Using SevenNet-0 in SevenNet, we searched for the strain along [0001] under uniaxial stress at which the volume per atom of FeBO3 (R-3c) came to 9.42 Å³, within 0.01 Å³. Calculations could be done only for the settings -2, -1, 0, +1 and +2 %, and no values between or beyond these were available.

The first setting tried was 0 %, and the result was 9.31 Å³.

At this point the value was too low. From physics, stretching a crystal usually gives it more volume. Following this, +2 % was run next and gave 9.42 Å³. Since this lay within the tolerance, no further runs were needed, and two runs had been made in total.